Looking through crystals of space group P-4m2 that contain oxygen for a set maximum zone-centre phonon frequency without LO shift

Which of 12 crystals of space group P-4m2 that contain oxygen has a maximum zone-centre phonon frequency without LO shift of 453.3 cm⁻¹, within 10.0 cm⁻¹? The maximum zone-centre phonon frequency without LO shift is calculated with MACE-MPA-0 in MACE 0.3.16, one candidate at a time.

Previous work has computed the volume per atom for each candidate. The table collects these values.

<table>
<tr><th>candidate</th><th>volume per atom (Å³)</th></tr>
<tr><td>NbVO4</td><td>10.3</td></tr>
<tr><td>Zn3CdTe2O2</td><td>20.5</td></tr>
<tr><td>ZnCuO2</td><td>12.1</td></tr>
<tr><td>Zr2TaGeO8</td><td>11.2</td></tr>
<tr><td>Zr2TiNbO8</td><td>11.2</td></tr>
<tr><td>HfGeO4</td><td>10.8</td></tr>
<tr><td>NbAlO4</td><td>10.2</td></tr>
<tr><td>Zr2HfNbO8</td><td>11.4</td></tr>
<tr><td>ZrGeO4</td><td>11.0</td></tr>
<tr><td>ZrTi2SnO8</td><td>11.1</td></tr>
<tr><td>HfSiO4</td><td>10.7</td></tr>
<tr><td>HfSnO4</td><td>11.5</td></tr>
</table>

In earlier results for crystals of space group P-4m2 that contain oxygen, those with a larger volume per atom mostly had a lower maximum zone-centre phonon frequency without LO shift. This rule shapes which candidate comes next. Starting with NbAlO4, we get 690.4 cm⁻¹. This is above the target. A candidate with a larger volume per atom should help, and ZnCuO2 has one, at 12.1 Å³. Its result is 459.5 cm⁻¹. It lies within the tolerance, so this is the crystal that was sought. The search took two runs.